**Target mean nearest-neighbour distance: a search over crystals that contain bismuth**

Which of 12 crystals that contain bismuth has a mean nearest-neighbour distance of 2.1261 Å, within 0.0500 Å? The mean nearest-neighbour distance is calculated one candidate at a time with r2SCAN in VASP. The table below gives the known mean atomic mass for each candidate.

```
candidate            mean atomic mass (u)
Rb3Bi (Fm-3m)                       116.3
Cs2AgBiBr6 (Fm-3m)                  106.2
TaPb2BiO6 (Fm-3m)                    90.0
Be3AlBi2P (P-6m2)                    71.9
AlGa3Bi3P (Pmm2)                    111.8
CaTa2Bi2O9 (I4/mmm)                  68.9
InCu2Au2Bi (I4mm)                   140.8
NiBi (NiAs type)                    133.8
Ge4Bi3SbTe10 (Pm)                   128.6
La4BiSb3 (Pm-3m)                    141.2
YBi2ClO4 (P4/mmm)                    75.8
La2FeBiO6 (R-3)                      63.9
```

In earlier results for crystals that contain bismuth, mean atomic mass and mean nearest-neighbour distance mostly rise together. We pick candidates with this in mind.

The first candidate is Be3AlBi2P. Its mean nearest-neighbour distance comes out at 2.3903 Å. The value is above the target, so we pick a lower mean atomic mass. La2FeBiO6 has 63.9 u and gives 2.1330 Å. This meets the target of 2.1261 Å. The search ends here.